We look for the biaxial strain in the (001) plane at which Si5Sn (P2_1/m) has a mean nearest-neighbour distance of 2.381 Å, within 0.001 Å, using PBEsol in GPAW. Keep in mind that runs can be done only at -2, -1, 0, +1 and +2 %.

At +2 %, the first result is 2.398 Å.

Because stretching a crystal usually moves its atoms apart, a value that is too high calls for 0 % next. This run gives 2.383 Å.

We are closer, but not there yet. Going further, to -1 %, gives 2.377 Å.

The search stops without a setting that hits 2.381 Å within the tolerance. The results for the neighbouring settings -1 % and 0 % bracket the target, and 0 % is the closer of the two, at 2.383 Å. A linear estimate places the target at roughly -0.3 %.

Here is the full list of runs, kept in the order in which they were made.

| strain (%) | mean nearest-neighbour distance (Å) |
|---|---|
| 2 | 2.398 |
| 0 | 2.383 |
| -1 | 2.377 |